Calculations with PBEsol in GPAW are used to identify which of 12 films with (11-20) faces reaches a surface energy of 0.877 J/m², within 0.030 J/m². The candidates are treated one at a time.

The table below lists the candidates together with their mean nearest-neighbour distance, as obtained in earlier calculations.

```
candidate,crystal structure,film,mean nearest-neighbour distance (Å)
ZnS(11-20),P6_3mc,3.8 Å,2.24
SrSi2(11-20),CdI2 type,4.0 Å,2.66
Na3N(11-20),P6/mmm,6.6 Å,2.34
SnPbSe2(11-20),R-3m,8.5 Å,2.78
MgS2(11-20),R-3m,9.8 Å,2.23
LiSn2As2(11-20),R-3m,8.0 Å,2.66
Si2PbC3(11-20),P3m1,8.2 Å,1.87
SrMn2As2(11-20),P-3m1,4.0 Å,2.48
Al2O3(11-20),R-3,4.8 Å,1.77
GaIn2As3(11-20),P3m1,8.4 Å,2.53
Si3C(11-20),P3m1,11.8 Å,2.00
InTlS2(11-20),P6_3/mmc,7.7 Å,2.65
```

Previous results for films with (11-20) faces reveal that the mean nearest-neighbour distance and the surface energy tend to move in opposite directions, those with a larger mean nearest-neighbour distance mostly having a lower surface energy. This helps to narrow the search.

The search starts with Al2O3(11-20), which gives 1.638 J/m².

With the value above the target, SrMn2As2(11-20) is chosen for its larger mean nearest-neighbour distance of 2.48 Å. Its result is 0.886 J/m².

With this value close to 0.877 J/m², the search has found its crystal after two runs.